The question is which share of Na replaced by Cs gives NaCl (rock salt) a bulk modulus of 25 GPa, to within 1 GPa. I answered it with PBEsol calculations in Quantum ESPRESSO 7.5. Runs are only available at 0, 25, 75 and 100 %.

First run at 75 %, result 16 GPa. Too low. With one point the direction is unclear, so a second run at 25 % gives 20 GPa. Right direction, but not far enough, so next is 0 %: 26 GPa. This is within the tolerance, and the search is done. Interpolated, the exact value 25 GPa falls at about 4.2 %.

For reference, here are all the runs in the order they were made.

```
share replaced (%)	bulk modulus (GPa)
75	16
25	20
0	26
```